The mean nearest-neighbour distance of TiS (NiAs type) depends on the shear strain between [11-20] and [1-100]. The aim is a value of 2.467 Å, within 0.001 Å. The runs use r2SCAN in the unnamed code. Calculations are available only at 0, +1.5, +3 and +4.5 %.

Run 1 is at +4.5 % and gives 2.463 Å.
A value that is too low came from the first run. That run used a setting at the end of the range. The remaining candidates all lie on one side. +1.5 % comes next. The result is 2.472 Å.
A straight line through the last two runs reaches the target at about +3.2 %. The nearest available setting is +3 %. It gives 2.467 Å.
This meets the target. At +3 % the value is 2.467 Å. The search took three runs.